The question is at which strain along [100] under uniaxial stress the transverse strain of Cs3Bi2 (C2/c) reaches -0.17 %, within 0.03 %, and PBEsol calculations in VASP are used to find it. Runs are only possible at -1, -0.5, +0.5 and +1 %, so the answer has to come from one of those settings.

At -0.5 %, the first result is 0.16 %.

The value so far is too high, and since a crystal that is stretched in one direction usually shrinks across it, the next setting to try is +1 %, which gives -0.31 %.

From a straight line through the last two runs, the target should be met at around +0.55 %. The closest setting is +0.5 %, and it gives -0.16 %.

That is within the tolerance of the target, so the search stops here.